### Which of the crystals of space group P6_222 has the wanted maximum atomic spin moment

Calculations with PBE+U in VASP, one candidate at a time, should find which of 10 crystals of space group P6_222 has a maximum atomic spin moment of 4.33 μB within 0.10 μB.

For each candidate, the volume per atom is already known from earlier calculations:

```
candidate  volume per atom (Å³)
EuPt2B                    17.46
GdPt2C                    16.70
EuPt2C                    17.14
FeAgGeO4                  16.94
NaMnAlO4                  15.59
CrAgGeO4                  15.15
NaCoGeO4                  15.50
MnAgGeO4                  13.43
CrCuGeO4                  16.86
LiFeGeO4                  15.79
```

Among crystals of space group P6_222, a larger volume per atom mostly goes with a larger maximum atomic spin moment, as earlier results show. The search uses this to choose its candidates.

Starting with NaCoGeO4, we find a maximum atomic spin moment of 3.06 μB. Since the value is too low, we choose CrCuGeO4, with a larger volume per atom of 16.86 Å³. The calculation gives 3.34 μB. The value falls short, so the search moves to a larger volume per atom. EuPt2B, at 17.46 Å³, returns 6.68 μB. Joining the last two results by a straight line, we expect the target at a volume per atom of about 17.04 Å³. FeAgGeO4, at 16.94 Å³, lies nearest and gives 4.25 μB. So the search ends here, with the crystal it looks for.